# Determination of the strain along [0001] under uniaxial stress required for a target band gap in WMoSe4 (P-6m2)

For WMoSe4 (P-6m2), the strain along [0001] under uniaxial stress required to bring the band gap to 0.710 eV, within 0.008 eV, was established by a series of PBE+D3(BJ) calculations with GPAW. Runs can be performed only at the settings -2.25, -1.5, -0.75 and 0 %, and no intermediate values are accessible.

A value of 0.773 eV resulted from the initial run at 0 %. The first run sat at the edge of the available settings and exceeded the target. The search therefore moved inward to −1.5 %, where the result was 0.696 eV.

Since the target is bracketed by the runs at −1.5 % and 0 %, a run at −0.75 %, between the two, was performed, yielding 0.735 eV. The search ends without a suitable setting. The target of 0.710 eV lies between the results for the neighbouring settings −1.5 % and −0.75 %, but neither of them is within the tolerance. The closest result, 0.696 eV, is obtained with −1.5 %. Linear interpolation between the two results places the target at approximately −1.23 %.

The runs described above are summarized below in chronological order.

| strain (%) | band gap (eV) |
|---|---|
| 0 | 0.773 |
| −1.5 | 0.696 |
| −0.75 | 0.735 |